The target is a lattice parameter b of 5.5764 Å for SrTiO3 (Amm2), to within 0.0060 Å. The setting varied is pressure, and each run uses PBE in SIESTA 5.4.2. Runs exist for 0, 1.5, 3, 4.5 and 6 GPa only.

A first calculation at 0 GPa returns 5.5870 Å. Given that pressure usually shortens the lattice parameters, and that the present result is too high, the search continues with 3 GPa. The value there is 5.5428 Å. Between 0 GPa and 3 GPa the target must be crossed. At 1.5 GPa, in that interval, the result is 5.5585 Å. Settings 0 GPa and 1.5 GPa sit next to each other, and their results enclose 5.5764 Å without either falling within the tolerance. Closest is 0 GPa, giving 5.5870 Å. A linear estimate puts the target at about 0.6 GPa.

Listed in order of execution, the runs are as follows.

```
pressure (GPa)   b (Å)
0               5.5870
3               5.5428
1.5             5.5585
```